# Selection of a crystal by formation energy from crystals that contain tungsten

Among 13 crystals that contain tungsten, a crystal with a formation energy of -1.835 eV/atom, within 0.090 eV/atom, was sought by calculating the formation energy of one candidate after another with PBE in VASP 6.6.1.

The table below lists the candidates together with their volume per atom, taken from earlier calculations.

```
candidate,structure,volume per atom (Å³)
NbAl5CuW,P4/mmm,15.29
Nb3WO8,P2/m,11.81
TaNiWMo,F-43m,15.34
Nb3W3C5,Cm,11.76
Ta2WCN2,Amm2,11.51
W2SiGeO8,Imm2,10.27
ZrWSe5,I4mm,41.32
W2MoN3,Amm2,10.32
NbWSiC,R3m,13.74
WP,rock salt,15.31
WMo2,P-3m1,15.94
W4Mo,I4/m,16.09
WMo,R-3m,16.43
```

In earlier results for crystals that contain tungsten, the volume per atom and the formation energy mostly rise together, and this relation guided which candidate came next.

The search begins with W2MoN3, which gives -0.177 eV/atom. As the value is above the target, W2SiGeO8 is chosen next for its smaller volume per atom of 10.27 Å³, and it gives -1.833 eV/atom. Its result meets the target of -1.835 eV/atom within the tolerance, which identifies it as the crystal sought.